The question is which of 13 crystals that contain silver has an elastic constant C33 of 101.00 GPa, within 6.00 GPa. The elastic constant C33 is calculated for one candidate at a time with PBEsol in the unnamed plane-wave code.

For each candidate we already have the formation energy from earlier calculations:

```
candidate	structure	formation energy (eV/atom)
Ag2ClF	P4/mmm	-0.619
Ti2CuAg	P4mm	-0.100
Ag2PtIr	P4/mmm	0.335
NiCu2Ag	P4/mmm	0.136
Cu2AgRu	I-4m2	0.462
CuAg2Sn	I-4m2	0.038
Cu5Ag	P4/mmm	0.054
Al5AgWMo	P4/mmm	-0.086
Ag2AuSn	P-3m1	0.040
InCuAg2	P-6m2	0.124
CsAgO	I4/mmm	-0.791
AlNi2AgTe4	I-42m	-0.106
NiCu2Ag	I4/mmm	0.127
```

To choose the next candidate, it helps that for crystals that contain silver a higher formation energy has mostly gone with a higher elastic constant C33 in earlier results.

The first candidate is Cu2AgRu, with an elastic constant C33 of 225.38 GPa.

This is too high. Going to a lower formation energy leads to Ag2ClF, at -0.619 eV/atom, which gives 119.27 GPa.

Fitting a straight line to the last two results suggests a formation energy of about -0.805 eV/atom. Among the remaining candidates, CsAgO (-0.791 eV/atom) is nearest, and it gives 46.20 GPa.

After three runs, the search ends without a match. Going by the results so far and the rule that guided the search, the crystal we want should have a formation energy between -0.791 eV/atom and -0.619 eV/atom, but none of the candidates left untried falls in that range. The closest result was that of Ag2ClF, at 119.27 GPa.